For Ba2TaBiO6 (R-3), we ask which biaxial strain in the (0001) plane gives a volume per atom of 16.033 Å³, with a tolerance of 0.030 Å³, and answer it with PBEsol runs in SIESTA. Runs can be performed at -2, -1, 0, +1 and +2 %, but not at any intermediate setting.

We start at 0 %, which gives 15.671 Å³. Because stretching a crystal usually gives it more volume, a value that is too low points toward +1 %. That run gives 15.838 Å³. A straight line through the last two runs reaches the target at about +2.2 %. The nearest available setting, +2 %, gives 16.019 Å³. This matches the target of 16.033 Å³ within the tolerance, so the search ends.